We look for the biaxial strain in the plane normal to [111] at which Au (fcc) has a pressure of 1.1 GPa (to within 0.2 GPa), using PBE in the unnamed plane-wave code. Runs can be performed at -2.5, -2.08, -1.67, -1.25, -0.83, -0.42, +0.42, +0.83, +1.25 and +1.67 %, but not at any intermediate setting.

A first run at -2.5 % gives 2.8 GPa. Given that stretching a crystal lowers the pressure in it, we step from a result that is too high to -2.08 %. There we find 2.1 GPa.

Fitting a straight line to the last two runs gives about -1.48 %. Running at -1.67 %, the nearest setting, yields 1.6 GPa. Drawing a straight line through the latest two points puts the target near -1.26 %. At -1.25 %, the closest setting, the result is 1.1 GPa. This matches the target of 1.1 GPa within the tolerance, so the search ends.